# Locating a crystal with a chosen volume per atom among crystals that contain zinc

Aim of this experiment: find, among 12 crystals that contain zinc, one with a volume per atom of 30.94 Å³ (tolerance 0.70 Å³). Method: MS2 in VASP, one candidate after the other. Before the search, the mean atomic mass of each candidate is available. The values are these:

| candidate | structure | mean atomic mass (u) |
|---|---|---|
| ZnCdSe2 | P-4m2 | 83.93 |
| MgZn2O3 | I4/mmm | 33.84 |
| ZnTe | R3m | 96.49 |
| YZn | CsCl type | 77.14 |
| ZnSiN2 | R3m | 30.37 |
| NbZn2 | cubic Laves | 74.56 |
| Mg2ZnN2 | P-3m1 | 28.40 |
| ZnCdTe2 | P-4m2 | 108.25 |
| ZnNi | P4/mmm | 62.04 |
| ZnS | R3m | 48.72 |
| Zn2SeS | P6_3mc | 60.45 |
| ZnSe | R3m | 72.18 |

For crystals that contain zinc, earlier results indicate that the volume per atom is mostly larger when the mean atomic mass is higher. The next candidate is chosen with this in mind. The first calculation, for ZnSiN2, gives 10.40 Å³. The value falls short of the target. A candidate with a higher mean atomic mass is ZnTe (96.49 u), and its result is 27.96 Å³. A straight line through the two latest points gives a mean atomic mass of about 107.71 u. The nearest candidate left is ZnCdTe2 (108.25 u), which gives 31.20 Å³. Hence this crystal is the one we set out to find, and the search ends.